For ZrMoC2 (R-3m), the task is to find the strain along [0001] under uniaxial stress at which the volume per atom equals 11.492 Å³ to within 0.010 Å³. The runs below are optB88-vdW calculations done in CP2K. You may choose only among -3.6, -2.4, -1.2 and 0 %, since no other settings can be run.

The search begins with a run at 0 %, which gives 11.560 Å³. To correct a value that is too high, we use the fact that stretching a crystal usually gives it more volume. This leads to -2.4 %, and the run gives 11.424 Å³. A straight line through the last two runs reaches the target at about -1.2 %. The nearest available setting is -1.2 %, which gives 11.492 Å³. That is close enough to 11.492 Å³, and no further runs are needed.

Here is an overview of all the runs, given in the same order as they were made.

| strain (%) | volume per atom (Å³) |
|---|---|
| 0 | 11.560 |
| -2.4 | 11.424 |
| -1.2 | 11.492 |